Using PBE in VASP 6.6.1, we searched for the biaxial strain in the (001) plane that brings the density of In5As4P (I-4m2) to 5.12 g/cm³, with a tolerance of 0.01 g/cm³. The calculations could only be carried out at 0, +1.5, +3 and +4.5 %, so the answer has to be read from these settings.

The first run, at 0 %, gave 5.18 g/cm³.

Since stretching a crystal usually lowers its density, and the value found so far was too high, the search shifted to +1.5 %, where the result was 5.12 g/cm³. This lies within the tolerance, so the search ended here after two runs.